**Finding a desired refractive index among crystals that contain strontium**

We search 9 crystals that contain strontium for a refractive index of 2.05. The tolerance is 0.02. Candidates are calculated one after the other with PBEsol in VASP 6.6.1.

The band gap of the candidates, from earlier calculations, is listed below.

```
candidate           band gap (eV)
Sr2ScTaO6 (R-3)             3.459
BaSrZr2O6 (P4/mmm)          3.194
Sr2MgSO6 (Fm-3m)            2.226
Sr3HfTi2O9 (P-3m1)          2.208
Sr2VAlO6 (Fm-3m)            1.236
SrPb3F8 (Pm-3m)             4.595
BaSrCaWO6 (I-4)             3.044
Sr2HfSiO6 (Fm-3m)           4.290
SrCaSn2O6 (P4/mmm)          1.485
```

Among crystals that contain strontium, those with a larger band gap mostly have a lower refractive index, according to earlier results. The search uses this trend.

The search begins with BaSrCaWO6, which gives 2.12.

This is too high, so a crystal with a larger band gap is next: Sr2ScTaO6, with 3.459 eV. It gives 2.18.

Against expectation, Sr2ScTaO6 moved the result away from the target. Band gap is only part of the picture. The search continues. Since the value is too high, we try Sr2HfSiO6. Its band gap of 4.290 eV is larger. The result is 2.06.

The result is close enough to 2.05, so this is the crystal looked for.